Finding the pressure that gives Au (fcc) a target lattice parameter a

We ask at which pressure the lattice parameter a of Au (fcc) reaches 4.135 Å, within 0.005 Å, and answer with r2SCAN calculations in GPAW 26.7.0. Runs are available at 0, 3, 6 and 12 GPa and at no other setting.

Our first run uses 6 GPa and returns 4.097 Å. The value so far is too low. Since pressure usually shortens the lattice parameters, the search moves to 3 GPa, which gives 4.120 Å. Drawing a straight line through the last two results places the target near 1.0 GPa. We take 0 GPa, the nearest setting we can use, and obtain 4.146 Å. Between 0 GPa and 3 GPa, two adjacent settings, the result passes through 4.135 Å. Neither setting comes within the tolerance, and the search ends here. 0 GPa lies closest with 4.146 Å. A straight line through both results meets the target at about 1.3 GPa.